# Biaxial strain in the (001) plane required for a target effective electron mass in TaNbO5 (P2_1/m)

For TaNbO5 (P2_1/m), runs with PBE in SIESTA were used to locate the biaxial strain in the (001) plane that gives an effective electron mass of 0.398 mₑ ± 0.006 mₑ. All calculations start from structures previously relaxed with PBEsol. Results exist for the settings -4.5, -3, -1.5 and 0 % only. Intermediate settings were not computed.

The run at -1.5 %, the first of the series, gives 0.504 mₑ.

As the result exceeds the target and its dependence is not yet known, a further run is made at -4.5 %. It gives 0.378 mₑ.

The results at -4.5 % and -1.5 % bracket the target. A run at the intermediate setting -3 % gives 0.394 mₑ.

The search therefore ends, having required three runs in total.

For reference, interpolation between the runs gives about -2.95 % for exactly 0.398 mₑ.